### Which of the crystals that contain gallium reaches the wanted band gap

The aim is to find, among 11 crystals that contain gallium, a crystal whose band gap is 0.8 eV to within 0.1 eV. The band gap was computed with HSE06@PBE in GPAW 26.7.0, one candidate at a time. Before these calculations, the structures were relaxed with a different method, PBE. We list below the mean atomic mass of all candidates, which is known beforehand.

\begin{tabular}{lrr}
\hline
candidate & structure & mean atomic mass (u) \\
\hline
AlGaSbP & Pm & 62 \\
Ga2InN3 & P6\_3mc & 49 \\
Ga5InAs3P3 & P31m & 65 \\
Ga2BAsN4 & Pm & 35 \\
Ga2AsP & Cm & 61 \\
Na2LiGaAs2 & Cmce & 45 \\
Ga2CdO4 & spinel & 45 \\
LuGa3O6 & R3 & 48 \\
Ga2O3 & Ia-3 & 37 \\
YGa3O6 & R3 & 39 \\
Al2GaIn2Sb5 & Cm & 96 \\
\hline
\end{tabular}

For crystals that contain gallium, earlier results indicate that the band gap is mostly smaller where the mean atomic mass is higher. The choice of candidates follows this trend. A first calculation for LuGa3O6 gives 4.3 eV. The value lies above the target. A crystal with a higher mean atomic mass is therefore next: Al2GaIn2Sb5, whose mean atomic mass is 96 u. It gives 0.7 eV. That matches the target of 0.8 eV, so this is the crystal sought, found after two runs.